The biaxial strain in the (001) plane at which Ba2TiSnO6 (P4/mmm) reaches a given density

The runs below search for the biaxial strain in the (001) plane that gives Ba2TiSnO6 (P4/mmm) a density of 6.27 g/cm³, allowing 0.02 g/cm³ either way. They were done with PBE in SIESTA. The settings covered by the runs are 0, +1.5, +3 and +4.5 %. No other settings can be checked with this data.

Starting at 0 %, the calculation gives 6.40 g/cm³. Because stretching a crystal usually lowers its density, a value that is too high tells us which side to search next. The next setting is +3 %, with a result of 6.14 g/cm³. Drawing a straight line through the last two results puts the target near +1.5 %. The closest setting that can be used is +1.5 %, and it gives 6.27 g/cm³. That lies close enough to the target of 6.27 g/cm³, so no further runs are needed.

All runs from this section appear in the table that follows, listed in the order they were made.

| strain (%) | density (g/cm³) |
|---|---|
| 0 | 6.40 |
| 3 | 6.14 |
| 1.5 | 6.27 |